At which biaxial strain in its plane does GaSe (single layer) reach an electron affinity of 4.29 eV, within 0.02 eV? Runs with PBE in VASP answer this. We can compute at -0.8, 0, +0.8 and +1.6 %, and at no setting in between.

Run 1: 0 %, result 4.00 eV. The value is below target. To find the direction, a second run at -0.8 % gives 3.86 eV.

The last two runs put the target at about +1.66 % on a straight line. The closest setting, +1.6 %, gives 4.28 eV. The target is met within tolerance after three runs. No further runs.